**Ionisation energy across films that contain aluminium: locating a target value**

The question is which of 12 films that contain aluminium has an ionisation energy of 4.58 eV, within 0.07 eV. The ionisation energy is calculated with PBEsol in GPAW 26.7.0, one candidate at a time. For each candidate, the mean nearest-neighbour distance is known from earlier calculations and appears in the following table.

```
candidate	crystal structure	film	mean nearest-neighbour distance (Å)
AlAs(11-20)	wurtzite	16.2 Å	2.443
AlGaS3(100)	C2/m	7.6 Å	2.284
Al2Ga3As5(010)	Cm	6.0 Å	2.453
AlN(110)	zinc blende	4.6 Å	1.829
Al2O3(100)	C2/m	5.8 Å	1.796
AlGa2As2P(11-20)	P3m1	8.0 Å	2.398
Al2AsP(11-20)	P3m1	5.9 Å	2.365
AlGa4As5(11-20)	R3m	8.1 Å	2.448
Al2InAsP2(100)	Imm2	4.0 Å	2.358
AlGa2InS6(010)	Cm	3.7 Å	2.256
AlIn4As3P2(100)	C2	18.7 Å	2.506
AlIn4SbP4(100)	I-4	14.0 Å	2.491
```

For films that contain aluminium, earlier results link a larger mean nearest-neighbour distance with a lower ionisation energy in most cases, which indicates where to look next. The search opens with AlIn4As3P2(100), at 4.45 eV. The value is too low, which points to a smaller mean nearest-neighbour distance. The next candidate, Al2Ga3As5(010) at 2.453 Å, gives 5.18 eV. A straight line through the last two results puts the target at a mean nearest-neighbour distance of about 2.497 Å. Of the remaining candidates, AlIn4SbP4(100) comes nearest with 2.491 Å and gives 4.58 eV. This crystal meets the target of 4.58 eV, so the search ends after three runs.